# Crystals that contain strontium: screening for a given mean nearest-neighbour distance

Which of these 11 crystals that contain strontium has a mean nearest-neighbour distance of 2.0348 Å, within 0.0300 Å? I calculated the mean nearest-neighbour distance with PBEsol in VASP 6.6.1, one candidate at a time.

This table gives the mean atomic mass of each candidate, known before the search.

```
candidate,mean atomic mass (u)
Sr2ZrHfP4 (Imma),71.11
SrZrPd2P2 (R3m),75.61
SrZrCo2O6 (P4/mmm),39.27
Sr2NbAlO6 (I4/m),39.11
Sr3Hf2PbO9 (P-3m1),64.74
Sr4H4BrCl3 (I4mm),45.06
Sr2ZnAs2 (I4/mmm),78.09
SrCaH4C2Cl2O6 (Cm),20.17
Sr2RuH6 (Fm-3m),31.37
SrZrSnPbO6 (I-4),60.07
Ba2SrNb2O8 (R-3m),52.01
```

For crystals that contain strontium, earlier results point to a pattern: a higher mean atomic mass usually comes with a larger mean nearest-neighbour distance. That is what I went by here.

The search starts at Sr2ZrHfP4, whose mean nearest-neighbour distance is 2.7072 Å. Above the target, so I went to a lower mean atomic mass. Sr2NbAlO6 (39.11 u) gives 2.0728 Å. Too high. I moved to Sr2RuH6, whose mean atomic mass is lower at 31.37 u, and got 1.9258 Å. After three runs, the search ends without a match. Going by the results so far and the rule I used to pick candidates, the crystal I am after should have a mean atomic mass between 31.37 u and 39.11 u, but none of the untried candidates falls in that range. The closest I got was Sr2NbAlO6, at 2.0728 Å.